The question is which pressure gives Ca2OF2 (Cmmm) a density of 3.21 g/cm³, with a tolerance of 0.01 g/cm³. PBEsol calculations in VASP 6.6.1 settle it. The available settings are 0, 1.5, 3 and 4.5 GPa. No other setting can be run.

First, 0 GPa: the run gives 3.10 g/cm³. It is known that pressure raises the density. Because the current value is too low, the next run used 3 GPa and obtained 3.28 g/cm³. Drawing a straight line through the last two results puts the target near 1.8 GPa. The run at 1.5 GPa, the nearest setting, gives 3.21 g/cm³. That result is within the tolerance, and the search stops after three runs.